### Matching a target effective electron mass within crystals of three elements

An effective electron mass of 0.305 mₑ, within 0.010 mₑ, is sought among 12 crystals of three elements. The effective electron mass of each candidate is obtained separately from a PBEsol calculation in SIESTA 5.4.2.

Values of the band gap from earlier calculations are available for all candidates and are shown below.

| candidate | structure | band gap (eV) |
|---|---|---|
| MgZn5Te6 | P3m1 | 1.326 |
| KYTe2 | R-3m | 1.135 |
| Pb2SeS | P-3m1 | 1.130 |
| SiGe3O8 | C2 | 3.757 |
| LiInO2 | Cmmm | 1.322 |
| AlGa4N5 | I-4m2 | 2.119 |
| Mg2TeSe | R-3m | 0.478 |
| MgZnF4 | P-42_1m | 4.915 |
| CsKBr2 | P-3m1 | 4.404 |
| LiGaO2 | R-3m | 3.806 |
| Na3I2Cl | C2/c | 3.699 |
| Mg3Zn4O7 | Imm2 | 1.698 |

Within crystals of three elements, previous results suggest that a larger band gap usually comes with a larger effective electron mass, so the band gap serves as a guide.

The first candidate is LiGaO2, with a calculated effective electron mass of 0.387 mₑ. That is too high, so a crystal with a smaller band gap is chosen next: Na3I2Cl, whose band gap is 3.699 eV. It gives 0.304 mₑ. This result lies within the tolerance, and the crystal is the one sought.